## Finding the biaxial strain in the (001) plane that gives NbC (rock salt) a chosen volume per atom

At which biaxial strain in the (001) plane does the volume per atom of NbC (rock salt) reach 11.27 Å³, within 0.02 Å³? We answer this with PBE calculations in VASP. The calculations cover only the settings -0.8, 0, +0.8 and +1.6 %.

We begin at +1.6 % and obtain 11.56 Å³. So far the value is too high. Given that stretching a crystal usually gives it more volume, the search turns to +0.8 %, where the calculation yields 11.41 Å³. A straight line through the last two runs reaches the target at about +0.05 %. The nearest available setting is 0 %, and it gives 11.26 Å³. The value falls within the tolerance, which concludes the search.